## Search over biaxial strain in the (001) plane for a given volume per atom of W2Se3S (Pmn2_1)

For W2Se3S (Pmn2_1), the biaxial strain in the (001) plane is sought at which the volume per atom equals 18.54 Å³ within 0.03 Å³. The search uses PBE+D3(BJ) as implemented in GPAW 26.7.0. The set of permitted settings is limited to -2.25, -1.5, -0.75 and 0 %, and any run must use one of these.

A first calculation at 0 % returns 19.21 Å³.

The value so far is too high. Since stretching a crystal usually gives it more volume, the next setting lies on the side this indicates, and -1.5 % gives 18.75 Å³.

A straight line through the last two runs reaches the target at about -2.18 %. The nearest available setting is -2.25 %, which gives 18.52 Å³.

With this the target of 18.54 Å³ is met to within tolerance, and no further runs are needed.